For GaP (zinc blende), I need the biaxial strain in the (001) plane that brings the density to 4.06 g/cm³, within 0.01 g/cm³. The runs use PBEsol in Quantum ESPRESSO. The available settings are -2.4, -1.2, 0, +1.2 and +2.4 %, and nothing in between.

At 0 % the result is 4.16 g/cm³. Current result: too high. Because stretching a crystal usually lowers its density, the next setting is +2.4 %. It gives 4.06 g/cm³. That is within the tolerance, so I stop here.